# Controlling the strain normal to the plane of AlFe (CsCl type) by biaxial strain in the (001) plane

Calculations with MEAM in LAMMPS serve to find the biaxial strain in the (001) plane that brings the strain normal to the plane of AlFe (CsCl type) to -2.568 %, to within 0.300 %. Calculations are available only at -2, -1, +1 and +2 %, so the answer must be chosen from these settings.

In the first run, at -2 %, the value obtained is 3.760 %. Because a crystal that is stretched in a plane usually gets thinner across it, a value that is too high calls for a move to -1 %. That setting gives 1.639 %. A linear estimate from the last two results puts the target at about +1.0 %, so the run is made at +1 %, the closest setting available, and gives -1.319 %. The last two points, joined by a straight line, meet the target at roughly +1.8 %. The closest available setting is +2 %, with a result of -2.458 %. This meets the target of -2.568 % within the tolerance, and no further runs are needed.